## Adjusting the biaxial strain in the (100) plane until Al6Ni3PtRh2 (Pmm2) has the wanted density

At what biaxial strain in the (100) plane does Al6Ni3PtRh2 (Pmm2) reach a density of 7.65 g/cm³, to within 0.02 g/cm³? I run PBEsol calculations in VASP 6.6.1 to answer that. I can run the calculations at 0, +1.5, +3 and +4.5 % and at no other settings.

My first run is at 0 %. It gives 8.04 g/cm³.

The value so far is too high. Since stretching a crystal usually lowers its density, I move to +1.5 %, which gives 7.94 g/cm³.

The last step goes the right way but not far enough, so I move on to +3 %. It gives 7.81 g/cm³.

A straight line through the last two results points to about +4.8 %. I run +4.5 %, the closest setting available, and it gives 7.66 g/cm³.

That result is close enough to 7.65 g/cm³, and the search ends after four runs.